Finding the biaxial strain in the (0001) plane that gives CdSe (wurtzite) a set volume per atom

We sought the biaxial strain in the (0001) plane at which the volume per atom of CdSe (wurtzite) reached 29.029 Å³ to within 0.020 Å³, using optB86b-vdW calculations in VASP. Only the settings -1.5, -1, -0.5 and 0 % were accessible to the calculations.

At -0.5 %, the first result was 28.869 Å³. The value was too low. Since stretching a crystal usually gives it more volume, the next run used 0 %, which gave 29.022 Å³. This was within the tolerance, and the search ended after two runs.